**Adjusting share of Te replaced by S to reach a target lattice parameter b for ZnCd2Te3 (C2)**

The aim here is to find the share of Te replaced by S for which ZnCd2Te3 (C2) has a lattice parameter b of 6.299 Å, to within 0.030 Å. Calculations were carried out with the unnamed code at the PBEsol level. Runs are available at 0, 16.7, 50, 83.3 and 100 % and at no other settings.

The initial setting of 0 % results in 6.346 Å.
Since the first run was made at an extreme setting and the value obtained was too high, the remaining settings all lie on one side. Of these, 50 % is the next, and it gives 6.010 Å.
The results at 0 % and 50 % enclose the target. A run at the intermediate setting 16.7 % gives 6.212 Å.
No available setting meets the tolerance. The target, 6.299 Å, lies between the results for the neighbouring settings 0 % and 16.7 %, of which 0 % comes closer, at 6.346 Å. Interpolating linearly between them places the target at approximately 6 %.